Tuning the minimum direct gap of InB2N3 (Cmc2_1) through the biaxial strain in the (100) plane

The aim of this part of the work was to locate the biaxial strain in the (100) plane for which the minimum direct gap of InB2N3 (Cmc2_1) equals 2.99 eV within a tolerance of 0.04 eV. The calculations were carried out with PBE0@PBE in GPAW. The crystal structures used in these calculations had been relaxed beforehand with PBEsol. Since runs are possible only at -1.5, -0.75, 0, +0.75 and +1.5 %, the answer is restricted to these values.

The first calculation, at 0 %, gives 2.78 eV. This value is too low, and since a single run does not show in which direction to proceed, a second calculation was performed at +1.5 %, giving 2.35 eV. Drawing a straight line through the last two points suggests that the target is reached at roughly −0.73 %. At the nearest available setting, −0.75 %, the calculation yields 3.00 eV. The result is thus within the tolerance, and the search concluded after three runs in total.